For MnS (wurtzite), what pressure gives a lattice parameter a of 3.844 Å within 0.007 Å? Calculations with PBEsol, done in VASP 6.6.1, will tell us. The available settings are 0, 1.5, 3 and 4.5 GPa. Any answer therefore has to be one of these values.

To start, we try 0 GPa, which gives 3.934 Å. The result so far is too high. Since pressure usually shortens the lattice parameters, the next setting should lie on the side that corrects this, so we ran 3 GPa, which gave 3.840 Å. This result meets the target within the tolerance, so we stopped the search at this point.